For Al2GaInO6 (Cm), the biaxial strain in the (010) plane is changed until the band gap is 3.076 eV, within 0.010 eV. All runs are done with PBE in CP2K. The structures used here were relaxed with PBEsol before these calculations were made. Only the values -3, -2, -1 and 0 % can be sampled in the calculations.

The starting point is 0 %. It gives 2.888 eV. Run one used the outermost setting, and the value came out too low. The remaining settings are all on one side. The search moved to -2 %. This run gave 3.078 eV. This meets the target of 3.076 eV within the tolerance. The search ends. Between the runs, an interpolation puts the exact value of 3.076 eV at about -1.98 %.